Question: at which pressure does TiAl3 (I4/mmm) reach a change in volume per atom of -1.440 %, to within 0.200 %? The answer comes from PET-OMAD-S calculations run in UPET. We only have calculations at 1.5, 3, 4.5 and 6 GPa, so those are the settings to choose from.

The search begins at 4.5 GPa, with a result of -3.982 %. That is too low, and one run doesn't show which way to go, so a second run follows at 6 GPa. It gives -5.163 %. The last two points, joined by a straight line, hit the target at about 1.3 GPa. At 1.5 GPa, the nearest setting on offer, the result is -1.448 %. That counts as a match for the target, and the search ends here after three runs.